### Solution: choosing the strain along [111] under uniaxial stress that gives MgO (rock salt) its wanted static permittivity

Question: which strain along [111] under uniaxial stress gives MgO (rock salt) a static permittivity of 11.24, within 0.04? It is answered by runs with PBEsol in Quantum ESPRESSO 7.5. Only the following settings are available: 0, +1, +2 and +3 %.

The first run, at 0 %, gives 10.44.

Result of the first run: too low, at an extreme setting. That leaves the settings on one side only. Next: +2 %, which gives 10.95.

Next comes +3 %, the available setting nearest to +3.1 %, where a straight line through the last two runs reaches the target. It gives 11.24.

The search therefore ends here, after three runs, with a result close enough to 11.24.